Calculations with LDA in GPAW are used to identify which of 14 crystals of space group Cmmm has a Fermi velocity of 8.277 ×10⁵ m/s, to within 0.300 ×10⁵ m/s. They are done one candidate at a time. Values of the mean nearest-neighbour distance from earlier calculations are available for all candidates and are listed below.

```json
[
  {"candidate": "NbMo3", "mean nearest-neighbour distance (Å)": 2.6838},
  {"candidate": "NbMo", "mean nearest-neighbour distance (Å)": 2.7318},
  {"candidate": "VAl", "mean nearest-neighbour distance (Å)": 2.6071},
  {"candidate": "VSi", "mean nearest-neighbour distance (Å)": 2.4467},
  {"candidate": "WMo3", "mean nearest-neighbour distance (Å)": 2.6937},
  {"candidate": "AgAuSb2", "mean nearest-neighbour distance (Å)": 2.9080},
  {"candidate": "ZrSi", "mean nearest-neighbour distance (Å)": 2.7200},
  {"candidate": "TaRu", "mean nearest-neighbour distance (Å)": 2.6732},
  {"candidate": "TiNbMo2", "mean nearest-neighbour distance (Å)": 2.6672},
  {"candidate": "NbRu", "mean nearest-neighbour distance (Å)": 2.6715},
  {"candidate": "FeRh", "mean nearest-neighbour distance (Å)": 2.5063},
  {"candidate": "LiAg3", "mean nearest-neighbour distance (Å)": 2.7896},
  {"candidate": "CoRh", "mean nearest-neighbour distance (Å)": 2.4946},
  {"candidate": "RuW", "mean nearest-neighbour distance (Å)": 2.6016}
]
```

Among crystals of space group Cmmm, a larger mean nearest-neighbour distance has mostly been found together with a higher Fermi velocity in earlier results. The search makes use of this. The search opens with TaRu. Its Fermi velocity is 4.561 ×10⁵ m/s. The value is below the target, which points to a larger mean nearest-neighbour distance. Accordingly, LiAg3 (mean nearest-neighbour distance 2.7896 Å) is calculated and gives 10.473 ×10⁵ m/s. The last two results indicate, by a linear estimate, a mean nearest-neighbour distance of roughly 2.7464 Å. Among those left, NbMo with 2.7318 Å is nearest, and its result is 8.167 ×10⁵ m/s. This agrees with the target of 8.277 ×10⁵ m/s within the tolerance, which identifies the crystal sought after three runs.